### Determination of the biaxial strain in the (111) plane at which W (bcc) attains a prescribed in-plane stress

The following question is considered: at which biaxial strain in the (111) plane is an in-plane stress of 5.553 GPa obtained for W (bcc), within 1.000 GPa? It is answered by calculations with EAM in LAMMPS. The settings open to calculation are restricted to -2, -1, +1 and +2 %.

The starting point is +2 %, for which 11.823 GPa is found. Because the current result is too high and more stretching needs more tensile stress, the search proceeds to -1 %. The value found there is -5.896 GPa. A linear estimate from the last two runs places the target at about +0.9 %. The run is therefore made at +1 %, the nearest available setting, and yields 5.595 GPa. With this result the target of 5.553 GPa is reached within the tolerance, and the search is ended.